**A search for a given mean nearest-neighbour distance among crystals that contain titanium**

In this exercise, the mean nearest-neighbour distance of 13 crystals that contain titanium is calculated one at a time with LDA in VASP 6.6.1 until one comes within 0.0200 Å of 2.0729 Å. Known in advance is the mean atomic mass of each candidate, as listed here:

```
candidate,structure,mean atomic mass (u)
BaSrHfTiO6,Pmm2,55
CaTiN2,I-42d,29
TiTaSi4,Pmma,57
Ti3TaTe8,P-3m1,112
Hf2TiSe3S3,P3m1,82
TiCu4S4,I-42m,48
TiVCrN3,P3m1,32
TiS,NiAs type,40
Sr2CaTi3O9,Cmmm,34
ZrTi3O8,C2/m,30
TiIrSi2,P4/mmm,74
SrTiO3,P4mm,37
BaCaTi2O6,Pm,37
```

Earlier results for crystals that contain titanium show that those with a higher mean atomic mass mostly have a larger mean nearest-neighbour distance, and this guides the choice.

The first candidate is TiIrSi2, with a mean nearest-neighbour distance of 2.6184 Å.

With the value above the target, CaTiN2 is chosen for its lower mean atomic mass of 29 u. It yields 2.0197 Å.

Too low. A higher mean atomic mass is needed, so Sr2CaTi3O9 (34 u) is next, giving 2.0760 Å.

Since the result lies within the tolerance, the search is over and this crystal is the one sought.